For GaIn3Te4 (single layer), the biaxial strain in its plane is sought at which the ionisation energy comes to 5.477 eV, with a tolerance of 0.007 eV. Each run uses LDA as implemented in VASP 6.6.1. The calculations used structures previously relaxed with PBE. The available runs are restricted to the settings 0, +1.5, +3 and +4.5 %.

Starting at 0 %, the calculation returns 5.624 eV.

Because the initial run was made at the extreme setting and its value was too high, the search could continue in one direction only. At +3 % the value is 5.513 eV.

A straight line through the last two runs reaches the target at about +4.0 %. The nearest available setting is +4.5 %, which gives 5.476 eV.

The value is within the tolerance of the target, so the search stops here, after three runs in total.